## Searching crystals that contain sodium for a wanted maximum zone-centre phonon frequency without LO shift

Using the unnamed code with PBE, we calculate the maximum zone-centre phonon frequency without LO shift of 10 crystals that contain sodium one at a time until one comes within 20.00 cm⁻¹ of 886.54 cm⁻¹. The mean nearest-neighbour distance of every candidate is already known from earlier calculations. The table below collects these values.

<table>
<tr><th>candidate</th><th>structure</th><th>mean nearest-neighbour distance (Å)</th></tr>
<tr><td>NaLuTi2O6</td><td>Amm2</td><td>1.961</td></tr>
<tr><td>Na2MoO4</td><td>Cmcm</td><td>1.940</td></tr>
<tr><td>NaLi2Bi3S6</td><td>C2/m</td><td>2.776</td></tr>
<tr><td>Na2O</td><td>antifluorite</td><td>2.421</td></tr>
<tr><td>Na3AuI4</td><td>R-3m</td><td>3.184</td></tr>
<tr><td>NaZr2BiO6</td><td>Amm2</td><td>2.091</td></tr>
<tr><td>Na4Zn2CS2</td><td>P4/mmm</td><td>2.560</td></tr>
<tr><td>NaAlO2</td><td>R-3m</td><td>2.058</td></tr>
<tr><td>Na3PSe4</td><td>I-43m</td><td>2.534</td></tr>
<tr><td>Na2Hg</td><td>I4/mcm</td><td>3.223</td></tr>
</table>

Earlier results for crystals that contain sodium show that those with a larger mean nearest-neighbour distance mostly have a lower maximum zone-centre phonon frequency without LO shift, which helps guide the choice here.

Starting with Na4Zn2CS2, the calculation gives 339.08 cm⁻¹. That is too low, so we turn to a crystal with a smaller mean nearest-neighbour distance: Na2MoO4, whose mean nearest-neighbour distance is 1.940 Å. It gives 891.28 cm⁻¹. This is the crystal we were looking for, so the search stops here.